Point defects in crystals that contain indium with a specified maximum gap near the Fermi level

Among 10 point defects in crystals that contain indium, a crystal is sought whose maximum gap near the Fermi level is 0.72 eV ± 0.06 eV. Candidates are calculated one by one with PBEsol in the unnamed plane-wave code.

The table lists the distance to the site's neighbours of each candidate as obtained in earlier calculations.

| candidate | crystal structure | defect | mean distance to neighbours (Å) |
|---|---|---|---|
| Al2In2S5O | C2 | 25% Sn | 2.63 |
| In2Ag3BiO6 | C2/m | Ti-doped, cell of 36 atoms | 2.00 |
| InSe | – | Ga-doped, sheet, cell of 32 atoms | 2.52 |
| In2O3 | R-3c | 6.25% Cu | 2.06 |
| Al3InO6 | R3 | Si-doped, cell of 40 atoms | 1.82 |
| CuInS2 | I-42d | W-doped, cell of 40 atoms | 2.29 |
| InGaZnO4 | R3m | Ge-doped, cell of 28 atoms | 1.88 |
| AlInO3 | R32 | N-doped, cell of 40 atoms | 2.05 |
| Al6InSb7 | R3m | 3.57% Si | 2.47 |
| AlIn4As2P3 | R3m | 11.1% C | 2.11 |

Rule from earlier results, limited to point defects in crystals that contain indium: a larger distance to the site's neighbours mostly goes with a smaller maximum gap near the Fermi level. This rule guides the choice. W-doped CuInS2 is calculated first. Its maximum gap near the Fermi level is 0.29 eV. The result falls short of the target. The next candidate has a smaller distance to the site's neighbours: AlIn4As2P3 with 11.1% C (2.11 Å), giving 0.30 eV. Too low. Next: N-doped AlInO3, with a smaller distance to the site's neighbours (2.05 Å). Result: 1.48 eV. From a straight line through the two latest results, the distance to the site's neighbours sought is about 2.09 Å, so In2O3 with 6.25% Cu, whose distance to the site's neighbours of 2.06 Å is nearest among those remaining, is calculated next. It gives 0.72 eV. This is the crystal sought. The search is complete after four runs.